WMoSb2P2 (Cm) and biaxial strain in the (001) plane: a step-by-step search for a wanted strain normal to the plane

This search asks which biaxial strain in the (001) plane gives WMoSb2P2 (Cm) a strain normal to the plane of -1.6 %, with a tolerance of 0.2 %. The answer comes from a series of calculations with r2SCAN in VASP. Only -2.4, -1.2, +1.2 and +2.4 % are available as settings for the runs, and any answer must be chosen from among them.

At +1.2 %, the starting point of the search, the result is -0.9 %.

Since the result so far is too high and since a crystal that is stretched in a plane usually gets thinner across it, the sensible next step is +2.4 %. Running it gives -1.7 %. The result lies within the tolerance, which means the search is finished. Reaching -1.6 % took two runs.